**Finding a crystal with a wanted surface energy among films with (10-10) faces**

The task is to find which of 10 films with (10-10) faces comes to a surface energy of 1.10 J/m², allowing 0.09 J/m². The candidates are calculated with PET-MAD-S 1.6 in UPET, one at a time. The mean nearest-neighbour distance of each candidate is already known from earlier calculations and is listed in the table below.

```json
[
  {"candidate": "LiAgCl2(10-10)", "crystal structure": "R-3m", "film": "8.6 Å", "mean nearest-neighbour distance (Å)": 2.42},
  {"candidate": "Ti2CN(10-10)", "crystal structure": "P-3m1", "film": "10.4 Å", "mean nearest-neighbour distance (Å)": 2.09},
  {"candidate": "Ti3Be2Ga(10-10)", "crystal structure": "P-3m1", "film": "11.0 Å", "mean nearest-neighbour distance (Å)": 2.45},
  {"candidate": "AlGa3In2As6(10-10)", "crystal structure": "P31m", "film": "12.3 Å", "mean nearest-neighbour distance (Å)": 2.47},
  {"candidate": "ZnO(10-10)", "crystal structure": "wurtzite", "film": "14.2 Å", "mean nearest-neighbour distance (Å)": 1.93},
  {"candidate": "Ti2AlC(10-10)", "crystal structure": "P6_3/mmc", "film": "10.6 Å", "mean nearest-neighbour distance (Å)": 2.24},
  {"candidate": "TaSiC2(10-10)", "crystal structure": "P6_3mc", "film": "11.1 Å", "mean nearest-neighbour distance (Å)": 1.93},
  {"candidate": "LiMg2(10-10)", "crystal structure": "R32", "film": "4.7 Å", "mean nearest-neighbour distance (Å)": 2.94},
  {"candidate": "Li2Ga4PtRh(10-10)", "crystal structure": "R-3m", "film": "3.8 Å", "mean nearest-neighbour distance (Å)": 2.52},
  {"candidate": "MgTe(10-10)", "crystal structure": "wurtzite", "film": "11.9 Å", "mean nearest-neighbour distance (Å)": 2.74}
]
```

Among films with (10-10) faces, the surface energy has mostly been found to decrease as the mean nearest-neighbour distance becomes larger in earlier results, so this helped decide which candidate to try next.

1. The first candidate is Ti2CN(10-10), and its surface energy comes out as 2.71 J/m².
2. This is too high, so the next candidate has a larger mean nearest-neighbour distance: MgTe(10-10), with 2.74 Å. It gives 0.34 J/m².
3. The last two results give a straight line. The target lies at a mean nearest-neighbour distance of about 2.53 Å. Of the candidates left, Li2Ga4PtRh(10-10) is closest (2.52 Å). It gives 1.04 J/m².

With this value inside the tolerance, this crystal is the one that was looked for.